Using PBE in GPAW, we look for the strain along [110] under uniaxial stress that brings the volume per atom of ZrO2 (P4_2/nmc) to 11.352 Å³, allowing a tolerance of 0.007 Å³. It should be kept in mind that the calculations were restricted to -2.25, -1.5, -0.75 and 0 %.

A first calculation at -2.25 % gives a value of 11.305 Å³.

The current value is too low, and the physics offers a clear guide here: stretching a crystal usually gives it more volume. Following this, the search turns to -0.75 %, where the value is 11.394 Å³.

Fitting a straight line to the last two results gives an estimate of about -1.46 %. The nearest available choice is -1.5 %, where the calculation returns 11.348 Å³.

This meets the target of 11.352 Å³ within the tolerance, which concludes the search after three runs.